The aim is to identify, among 14 films with (001) faces that contain ruthenium, one with a net spin moment per atom of 0.760 μB within 0.040 μB, and to this end the candidates are calculated one at a time with PBEsol in GPAW.

Previous calculations supply the density of states near the Fermi level of all candidates considered here, which are listed in the following table.

| candidate | crystal structure | film | DOS within 0.2 eV of the Fermi level (states/eV per atom) |
|---|---|---|---|
| CoRuSi2(001) | P2_1 | 4.6 Å | 0.7 |
| CoRu(001) | – | 8 Å, Ru at the surface | 1.7 |
| NiCu4Ru2(001) | – | 8 Å, Ru at the surface | 1.3 |
| FeNi2Ru(001) | – | 9 Å, Ru at the surface | 1.3 |
| Co2Ru(001) | C2/m | 11.4 Å | 1.3 |
| Al2CoRu2(001) | – | 14 Å, Co at the surface | 0.8 |
| FeCo2Ru(001) | – | 8 Å, Ru at the surface | 1.1 |
| TiAl2Ru2(001) | – | 14 Å, Ti at the surface | 0.6 |
| AlCoRu(001) | Cmcm | 4.2 Å | 1.4 |
| FeRu(001) | Fd-3m | 5.5 Å | 1.6 |
| AlNiRu(001) | Cmcm | 3.8 Å | 1.2 |
| CoNi2CuRu(001) | – | 12 Å, Ru at the surface | 1.3 |
| Co3Ru2(001) | – | 9 Å, Ru at the surface | 1.4 |
| CoRuSiGe(001) | P2_1 | 14.1 Å | 0.7 |

Among films with (001) faces that contain ruthenium, a higher density of states near the Fermi level has mostly gone together with a larger net spin moment per atom in earlier results, which provides a guide for the search.

1. The search begins with CoNi2CuRu(001), whose net spin moment per atom comes out as 0.553 μB.
2. Since this is too low, a crystal with a higher density of states near the Fermi level is taken next: AlCoRu(001), with a density of states near the Fermi level of 1.4 states/eV per atom, which gives 0.751 μB.

The search therefore ends with this crystal, which matches the target of 0.760 μB after two runs.